Looking for the pressure that puts the density of Ga2InBN4 (Cm) at 6.312 g/cm³ to within 0.030 g/cm³, using PBEsol calculations in the unnamed plane-wave code. The available settings are limited to 0, 5, 10 and 20 GPa, and the answer must be sought among these.

First run at 0 GPa: 6.163 g/cm³. With the value too low and knowing that pressure raises the density, we step over to 10 GPa. That run gives 6.475 g/cm³. A straight line through the last two runs hits the target at about 4.8 GPa. The nearest available setting is 5 GPa, which gives 6.325 g/cm³. This falls within the tolerance of the target, and the search ends after three runs.